Looking through films that contain oxygen for the target work function

We go through 11 films that contain oxygen one at a time, computing the work function with r2SCAN in the unnamed code, until one lands within 0.100 eV of 4.875 eV. Earlier calculations supply the mean nearest-neighbour distance of the candidates. They appear in the following table.

```json
[
  {"candidate": "Mg2ZnCdO4(010)", "crystal structure": "Amm2", "film": "4.0 Å", "mean nearest-neighbour distance (Å)": 1.9181},
  {"candidate": "TiIrO4(010)", "crystal structure": "Cmmm", "film": "6.4 Å", "mean nearest-neighbour distance (Å)": 1.9025},
  {"candidate": "BaSrCa2Sb2O(100)", "crystal structure": "I4mm", "film": "7.2 Å", "mean nearest-neighbour distance (Å)": 2.7679},
  {"candidate": "Ba6NO3F2(010)", "crystal structure": "C2/m", "film": "5.9 Å", "mean nearest-neighbour distance (Å)": 2.5849},
  {"candidate": "CaRuO3(100)", "crystal structure": "Pnma", "film": "11.1 Å", "mean nearest-neighbour distance (Å)": 2.0160},
  {"candidate": "Cd5HgO6(010)", "crystal structure": "C2/m", "film": "15.0 Å", "mean nearest-neighbour distance (Å)": 2.2994},
  {"candidate": "Ca4P2O(100)", "crystal structure": "I4/mmm", "film": "6.8 Å", "mean nearest-neighbour distance (Å)": 2.5077},
  {"candidate": "TiNb3O8(010)", "crystal structure": "Cmmm", "film": "10.4 Å", "mean nearest-neighbour distance (Å)": 1.9448},
  {"candidate": "IrO2(110)", "crystal structure": "I4_1/amd", "film": "6.8 Å", "mean nearest-neighbour distance (Å)": 1.9170},
  {"candidate": "Y2CO(10-10)", "crystal structure": "R-3m", "film": "6.0 Å", "mean nearest-neighbour distance (Å)": 2.2311},
  {"candidate": "Ba2FeBiO6(110)", "crystal structure": "Fm-3m", "film": "11.7 Å", "mean nearest-neighbour distance (Å)": 2.0614}
]
```

For films that contain oxygen, earlier results link a larger mean nearest-neighbour distance to a smaller work function in most cases. That guides which candidate comes next. Starting candidate TiNb3O8(010). Result: 3.958 eV. Too low. We pick TiIrO4(010) with a smaller mean nearest-neighbour distance of 1.9025 Å and obtain 6.166 eV. Above target, so a larger mean nearest-neighbour distance is next: Mg2ZnCdO4(010) (1.9181 Å) gives 4.874 eV. This crystal fits 4.875 eV, so the search closes after three runs.